# Biaxial strain in the (100) plane required for a target density in CuPt (C2)

At which biaxial strain in the (100) plane does the density of CuPt (C2) reach 16.26 g/cm³, within 0.03 g/cm³? This is answered with PBEsol calculations in VASP 6.6.1. Runs are available only at -3.6, -2.4, -1.2 and 0 %.

At 0 % the result is 16.05 g/cm³. The value is too low. Since stretching a crystal usually lowers its density, the next setting is -1.2 %, which gives 16.27 g/cm³. This meets the target of 16.26 g/cm³ within tolerance, so no further runs are needed. Interpolation between runs puts exactly 16.26 g/cm³ at about -1.15 %.